# Setting the pressure to obtain a target density of states near the Fermi level for Ir (hcp)

In this exercise we ask at which pressure the density of states near the Fermi level of Ir (hcp) reaches 1.04 states/eV per atom, within 0.01 states/eV per atom. We answer the question with LDA calculations in VASP 6.6.1. For this task, the runs have been set up at 0, 5, 10, 15 and 20 GPa and at no other settings.

As a starting point we take 0 GPa, and the result is 1.13 states/eV per atom. Since the first run already sat at an end of the range and came out too high, the search can only move the other way. 10 GPa gives 1.08 states/eV per atom. The linear estimate based on the last two runs is about 18.0 GPa. Since 20 GPa is the nearest setting we have, we run there and find 1.04 states/eV per atom. This result is within the tolerance, which completes the search.